The task is to find the share of F replaced by H at which NaF (rock salt) has a density of 2.46 g/cm³, within 0.07 g/cm³, using PBEsol calculations in Quantum ESPRESSO. Runs are possible at 0, 25, 50, 75 and 100 %, and at no other settings.

A first calculation is made at 75 %. It returns 1.79 g/cm³.

The value is below the target. With a single point the direction is unclear, so the next run is at 50 %, giving 2.13 g/cm³.

Going by a straight line through the last two runs, the target should be near 26 %. The nearest setting, 25 %, produces 2.47 g/cm³.

This lands close enough to the target of 2.46 g/cm³, and the search stops there.

The table below lists every run described above, in the order in which it was made.

| share replaced (%) | density (g/cm³) |
|---|---|
| 75 | 1.79 |
| 50 | 2.13 |
| 25 | 2.47 |